At which biaxial strain in the (0001) plane does the in-plane stress of Sc2GaInSe6 (R3) reach -1.997 GPa, within 0.200 GPa? We answer this with SevenNet-0 calculations in SevenNet. The choice of setting is limited to -2, -1, +1 and +2 %.

At +1 %, the first run gives 0.888 GPa. The value so far is too high. Since more stretching needs more tensile stress, the next setting is -2 %. It gives -1.914 GPa. The target is met within the tolerance, and the search is complete.